The task is to find the strain along [0001] under uniaxial stress that gives Ti2Si3C5 (P3m1) a transverse strain of 0.11 %, to within 0.02 %. The transverse strain is calculated with PBEsol in the unnamed code. Only the settings -1, -0.5, +0.5 and +1 % can be computed.

The search starts at -1 %, where the value is 0.25 %. The value so far is too high. It is known that a crystal that is stretched in one direction usually shrinks across it. The next setting is therefore -0.5 %, on the side this points to. It gives 0.12 %. This value is close enough to the target of 0.11 %. No further run is needed.